A search over pressure for the wanted band gap of Ga2InAsP2 (P3m1)

Here is the question. At which pressure does the band gap of Ga2InAsP2 (P3m1) reach 0.86 eV, within 0.02 eV? We answer it with MS2 calculations in GPAW 26.7.0. Nothing between the listed points is computed. The available settings are 0, 2, 4 and 6 GPa.

First try: 0 GPa. That gives 0.61 eV. At the extreme setting used first, the computed value is too low. The remaining settings lie on a single side, and 2 GPa is taken next. It gives 0.74 eV. The last two runs define a straight line. That line reaches the target around 3.8 GPa. So we go to 4 GPa, which gives 0.85 eV. This is close enough to 0.86 eV. We are done, after three runs.